Among 11 crystals that contain palladium, we seek one with a density of 6.195 g/cm³ within 0.200 g/cm³. The calculations use PBEsol as implemented in the unnamed plane-wave code, one candidate at a time. The following table gives the known mean atomic mass for all candidates.

\begin{tabular}{lr}
\hline
candidate & mean atomic mass (u) \\
\hline
Sr2PdO3 (Immm) & 54.9 \\
CaPd2 (cubic Laves) & 84.3 \\
Co3PdSi2Ge2 (Pm) & 60.6 \\
CoPd8 (I4/mmm) & 101.1 \\
Li2PdH2 (I4/mmm) & 24.5 \\
AlPd8 (I4/mmm) & 97.6 \\
Co3Pd2Si10 (C2/m) & 44.7 \\
In3Au2PdSn6 (Cm) & 129.8 \\
NiPdGe2 (Pmn2\_1) & 77.6 \\
Al2CoPd6 (Cm) & 83.5 \\
NiCuPdSn (Pmmm) & 86.8 \\
\hline
\end{tabular}

Previous results on crystals that contain palladium indicate that the density is mostly higher where the mean atomic mass is higher. The search relies on this trend.

We start with NiCuPdSn, which gives 10.328 g/cm³.

This exceeds the target. The next candidate has a lower mean atomic mass. We choose Co3Pd2Si10, with 44.7 u, which yields 5.422 g/cm³.

A linear estimate from the last two results suggests a mean atomic mass near 51.3 u. The closest remaining candidate is Sr2PdO3, with 54.9 u. Its result is 6.193 g/cm³.

This lies within the tolerance, so this crystal is the one looked for.